Finding the biaxial strain in the (001) plane that gives AgI (rock salt) a chosen density

In this search, the setting that changes is the biaxial strain in the (001) plane, and the goal is a density of 6.73 g/cm³ for AgI (rock salt), within 0.01 g/cm³. All runs use PBE+D3 in SIESTA. Only the following settings can be computed: -0.8, 0, +0.8 and +1.6 %.

At 0 %, the starting point, the result is 6.87 g/cm³.

The value so far is too high. Since stretching a crystal usually lowers its density, the next setting to try is +0.8 %, on the side this points to. It gives 6.80 g/cm³.

If the result changed in a straight line, the target would lie at about +1.60 %. The run at +1.6 %, the nearest available setting, gives 6.73 g/cm³.

The value now falls within the accepted range around the target, so the search is complete after three runs.